**Finding the strain along [001] under uniaxial stress that gives ScGaIn2N4 (Cmmm) the wanted minimum direct gap**

We want to find the strain along [001] under uniaxial stress at which ScGaIn2N4 (Cmmm) has a minimum direct gap of 0.349 eV, give or take 0.006 eV. To find it, we run LDA in CP2K 2026.2. One thing to keep in mind: the structures were relaxed beforehand with a different method, PBE. The set of possible runs is limited to 0, +0.75, +1.5 and +2.25 %.

So first we try 0 %. That gives 0.465 eV. So the opening run was at the edge of the range, and it gave too high a value. There is no room to go further out, which means every remaining candidate is on one side. We take +0.75 % next and get 0.426 eV. A straight line through the last two results hits the target at roughly +2.23 %. The nearest setting to that is +2.25 %, which gives 0.349 eV. Since this is within the tolerance of the target value, there is no need for another run.